## Selection of a crystal from films with (100) faces by its work function

Which of 12 films with (100) faces reaches a work function of 4.32 eV? A deviation of up to 0.05 eV is accepted. The candidates are calculated one after the other, using PBE in CP2K 2026.2.

The mean nearest-neighbour distance of each candidate is known from earlier calculations. The values are listed below.

| candidate | crystal structure | film | mean nearest-neighbour distance (Å) |
|---|---|---|---|
| CoNiSi(100) | Pnma | 9.8 Å | 2.3026 |
| Zr10Zn3Cu2(100) | – | 8 Å, Cu at the surface | 2.8670 |
| CdPtPb(100) | P4/nmm | 7.1 Å | 2.7974 |
| LiNi2AgP2(100) | – | 8 Å, Ag at the surface | 2.3169 |
| TiGeSb(100) | – | 7 Å, Sb at the surface | 2.7039 |
| TiIrSi2(100) | P2_1/m | 9.2 Å | 2.4462 |
| Ti2WSi3Ge3(100) | – | 8 Å, Ge at the surface | 2.5860 |
| TiPt(100) | – | 9 Å, Pt at the surface | 2.6802 |
| NiSi(100) | Pnma | 10.2 Å | 2.2892 |
| Al4RuOs(100) | C2/m | 12.5 Å | 2.6045 |
| Nb3Mo4(100) | C2/m | 10.1 Å | 2.6778 |
| NiAs2(100) | Pnnm | 9.3 Å | 2.3217 |

Among films with (100) faces, a larger mean nearest-neighbour distance mostly goes with a smaller work function. Earlier results show this. The search uses it as a guide.

Run 1: Nb3Mo4(100). Result: 3.79 eV. The result falls short. The search moves to a smaller mean nearest-neighbour distance. The candidate is TiIrSi2(100), at 2.4462 Å. The result is 4.12 eV. Linear estimate: mean nearest-neighbour distance of about 2.3058 Å. Nearest remaining candidate: CoNiSi(100), at 2.3026 Å. Result: 4.28 eV. This crystal matches the target of 4.32 eV. The search is complete after three runs.